The biaxial strain in the (0001) plane is sought at which the density of AlAgS2 (P3m1) reaches 4.702 g/cm³, within 0.020 g/cm³. This is answered by calculations with r2SCAN in the unnamed plane-wave code. Only the settings -3, -1.5, 0, +1.5 and +3 % are available for runs.

At 0 %, a first value of 4.502 g/cm³ is obtained. The present value is too low. The side to search is set by a known relation: stretching a crystal usually lowers its density. Accordingly -3 % is used. It yields 4.710 g/cm³. The run at -3 % gives 4.710 g/cm³. The target is met. The search took two runs.